## Finding a crystal with a target defect formation energy among barium vacancies

The task is to find, among 12 barium vacancies, a crystal with a defect formation energy of 8.07 eV within 0.20 eV. We calculate one candidate after another with PBE, using VASP.

Earlier calculations supply the maximum shift of a host atom for all candidates, and I list them here.

```
candidate     crystal structure                                      defect  max. shift of a host atom (Å)
BaSi2                      Pnma  Ba vacancy (9-fold site), cell of 23 atoms                          0.210
Ba2TiNbO6                P4/mmm                Ba vacancy, cell of 39 atoms                          0.220
Ba2HfTiO6                  Amm2                Ba vacancy, cell of 29 atoms                          0.122
Ba2NbSnO6                P4/mmm                Ba vacancy, cell of 29 atoms                          0.251
BaPbSO6                   F-43m                Ba vacancy, cell of 35 atoms                          0.524
BaPt2S3                P4_12_12                Ba vacancy, cell of 23 atoms                          0.294
BaRu2As2                 I4/mmm                Ba vacancy, cell of 24 atoms                          0.143
BaS                   rock salt                Ba vacancy, cell of 31 atoms                          0.167
Ba3Hf2SnO9                P-3m1  Ba vacancy (site 2 of 2), cell of 29 atoms                          0.089
Ba2ZrTiO6                 Fm-3m                Ba vacancy, cell of 29 atoms                          0.086
BaSrHfTiO6                F-43m                Ba vacancy, cell of 39 atoms                          0.073
Ba2LaTaCu2O8             P4/mmm                Ba vacancy, cell of 27 atoms                          0.220
```

The choice follows a trend from earlier results. In barium vacancies, the defect formation energy is mostly lower when the maximum shift of a host atom is larger.

We begin the search with the Ba vacancy in Ba2LaTaCu2O8. Its defect formation energy comes out as 7.25 eV.

Since the last value is too low, the next candidate is the Ba vacancy in BaRu2As2, with a smaller maximum shift of a host atom of 0.143 Å. We obtain 2.93 eV.

With the Ba vacancy in BaRu2As2, the result moves the wrong way, contrary to the rule of thumb. This shows that more than the maximum shift of a host atom matters, so we keep searching. With the result below the target, we turn to a smaller maximum shift of a host atom. The candidate the Ba vacancy in BaSrHfTiO6 has a maximum shift of a host atom of 0.073 Å and gives 8.14 eV.

That is close enough to 8.07 eV, and the search ends with this crystal.